## Searching among crystals of space group P4mm that contain platinum for a chosen volume per atom

Among 8 crystals of space group P4mm that contain platinum, we look for one whose volume per atom is 13.97 Å³, to within 0.30 Å³. Each candidate is calculated separately with PBEsol, using the unnamed code.

For every candidate the mean atomic mass is known in advance, as listed below.

| candidate | mean atomic mass (u) |
|---|---|
| NbPtIrRu | 145.32 |
| PtRhRu2 | 125.03 |
| Al3CoAgPt | 73.80 |
| LaYPt4Sn4 | 148.30 |
| LaYPt4Ge4 | 129.87 |
| Fe5Co2Ni2Pt | 70.96 |
| LaYPt4Si4 | 112.05 |
| LaYPt4Pb4 | 183.69 |

Among crystals of space group P4mm that contain platinum, a higher mean atomic mass has mostly gone together with a larger volume per atom in earlier results. This helps us decide which candidate to try next.

The calculation for LaYPt4Ge4 comes first and gives 18.61 Å³. We are above the target, and a crystal with a lower mean atomic mass comes next: Al3CoAgPt, at 73.80 u. Its result is 13.85 Å³. That matches the target of 13.97 Å³, so this is the crystal we wanted, and the search is complete after two runs.